At what strain along [100] under uniaxial stress does ZrTiCN (P4/mmm) reach a Fermi velocity of 6.273 ×10⁵ m/s, within 0.005 ×10⁵ m/s? I worked it out with revTPSS calculations in VASP. For this I'm restricted to runs at -1.5, 0, +1.5 and +3 %.

At -1.5 % the first calculation gives 6.291 ×10⁵ m/s.

With the first run placed at one end of the range of settings and its result too high, all remaining candidates lie on a single side. Among them, +1.5 % comes next, and it gives 6.247 ×10⁵ m/s.

The straight line through the last two results hits the target around -0.3 %. The closest setting is 0 %, and that gives 6.271 ×10⁵ m/s.

Since this is within the tolerance, I ended the search here.